Searching among crystals with the Heusler structure for a given maximum lasting d-shell moment

The aim is to identify, among 14 crystals with the Heusler structure, one with a maximum lasting d-shell moment of 3.68 μB within 0.10 μB, and to this end the candidates are calculated one at a time with PBEsol+DMFT in w2dynamics. The calculations start from crystal structures that had already been relaxed with r2SCAN. DMFT describes the paramagnet at 600 K.

The maximum instantaneous d-shell moment of each candidate, known from earlier calculations, is listed in the following table.

```json
[
  {"candidate": "TiTaRu2", "max. instantaneous moment of a d shell (μB)": 1.6},
  {"candidate": "TiFe2Si", "max. instantaneous moment of a d shell (μB)": 1.6},
  {"candidate": "CuPd2Sn", "max. instantaneous moment of a d shell (μB)": 0.7},
  {"candidate": "MnCo2Ge", "max. instantaneous moment of a d shell (μB)": 3.6},
  {"candidate": "TiTaW2", "max. instantaneous moment of a d shell (μB)": 1.6},
  {"candidate": "TaW2Mo", "max. instantaneous moment of a d shell (μB)": 1.7},
  {"candidate": "Al2NiRh", "max. instantaneous moment of a d shell (μB)": 1.1},
  {"candidate": "TaNbW2", "max. instantaneous moment of a d shell (μB)": 1.7},
  {"candidate": "CrCo2Ge", "max. instantaneous moment of a d shell (μB)": 3.3},
  {"candidate": "MnCo2Pb", "max. instantaneous moment of a d shell (μB)": 3.8},
  {"candidate": "TiCo2Ge", "max. instantaneous moment of a d shell (μB)": 1.4},
  {"candidate": "AlFeCo2", "max. instantaneous moment of a d shell (μB)": 2.8},
  {"candidate": "Ta2RuW", "max. instantaneous moment of a d shell (μB)": 1.5},
  {"candidate": "MnAlRu2", "max. instantaneous moment of a d shell (μB)": 3.1}
]
```

The choice of candidates is guided by earlier results for crystals with the Heusler structure, in which the maximum lasting d-shell moment is mostly larger where the maximum instantaneous d-shell moment is larger.

For the first candidate, CrCo2Ge, the result is 2.91 μB.

With the value too low, the next choice is MnCo2Pb, which has a larger maximum instantaneous d-shell moment of 3.8 μB and gives 3.67 μB.

This crystal thus meets the target of 3.68 μB, which concludes the search.